# Mean nearest-neighbour distance of CsHgF3 (cubic perovskite) as a function of biaxial strain in the (001) plane

For CsHgF3 (cubic perovskite), the question is which biaxial strain in the (001) plane gives a mean nearest-neighbour distance of 2.533 Å within 0.001 Å. Each run is a PET-OMat-S calculation in UPET. The answer is limited to the computed settings, which are -1.2, 0, +1.2 and +2.4 %.

At -1.2 %, the starting point, the result is 2.510 Å. So far the value is too low. It is known that stretching a crystal usually moves its atoms apart. Accordingly 0 % is tried next and yields 2.530 Å.

The last step went the right way but not far enough, so +1.2 % is next. It gives 2.533 Å. This is within the tolerance of the target, and the search ends after three runs.

In the following table, the runs are listed in the order in which they were carried out.

<table>
<tr><th>strain (%)</th><th>mean nearest-neighbour distance (Å)</th></tr>
<tr><td>-1.2</td><td>2.510</td></tr>
<tr><td>0</td><td>2.530</td></tr>
<tr><td>1.2</td><td>2.533</td></tr>
</table>